The question is which biaxial strain in the (001) plane brings the maximum atomic spin moment of AlFe2B2 (Cmmm) to 1.238 μB, within 0.005 μB. Each run uses PBEsol in SIESTA 5.4.2. Only the settings 0, +0.8, +1.6 and +2.4 % are available for runs.

The first run, at 0 %, gives 1.295 μB. The first run used the extreme setting and gave a value that is too high, so only settings on one side remain. The next is +0.8 %, which gives 1.266 μB. A linear estimate from the last two runs puts the target near +1.57 %. The closest setting, +1.6 %, yields 1.237 μB. That meets the target of 1.238 μB within tolerance. The search stops here, after three runs.